This search looked for a crystal among 11 crystals that contain arsenic whose density was 5.20 g/cm³ to within 0.20 g/cm³. Each candidate was calculated separately with PBE in SIESTA 5.4.2. Each candidate is listed below with its mean atomic mass, which was known before the search.

```
candidate	structure	mean atomic mass (u)
AlIn2AsP2	I-4m2	65.6
CdAs	zinc blende	93.7
AlSbAsP	Pmm2	63.7
Al2BAsP2	Imm2	33.6
Ga2In2As3P	Pmm2	78.1
Au4Pb2SbAsP2	Cm	146.1
AlSbAs2	P-4m2	74.6
Ga4AsN3	R3m	49.5
CsKCr4As4	C2/m	68.0
SrMgCuAs2	P3m1	65.1
TaGaAs	C2	108.5
```

In earlier results for crystals that contain arsenic, a higher density was mostly found where the mean atomic mass was higher. This trend guided the search. The first calculation, for Ga2In2As3P, gave 4.96 g/cm³. To bring the value up toward the target, CdAs was taken next for its higher mean atomic mass of 93.7 u. The result was 5.33 g/cm³. Its result lay close enough to the target of 5.20 g/cm³, so this was the crystal that was looked for.